Here is how I found the pressure at which Al4Te2SeS (P3m1) has a volume per atom of 24.053 Å³, to within 0.200 Å³. All runs were done with PBE+D3(BJ) in VASP. I should add that I can only run the calculations at 0, 2, 4 and 8 GPa and at nothing in between.

The first run, at 8 GPa, gave 22.596 Å³. The value so far was too low, and since pressure lowers the volume per atom, the next setting had to lie on the side that corrects this. I chose 2 GPa, which gave 25.055 Å³. On a straight line through the previous two points the target falls at about 4.4 GPa. Taking the nearest setting, 4 GPa, gave 24.051 Å³. Since this lies within the tolerance, the search was complete after three runs.